The target is a mean nearest-neighbour distance of 2.061 Å for SiPbC2 (P-4m2), with a tolerance of 0.004 Å. We vary the share of Si replaced by Ge and calculate each setting with PBE in Quantum ESPRESSO. We can run the calculation at 0, 25, 50, 75 and 100 %, and at no other setting.

We start at 25 % and obtain 2.024 Å. Since the result is too low and the direction is not yet known, a second run follows at 50 %, giving 2.034 Å.

The result moved toward the target without reaching it. Going further, to 75 %, gives 2.059 Å. This meets the target of 2.061 Å within the tolerance, so no further runs are needed.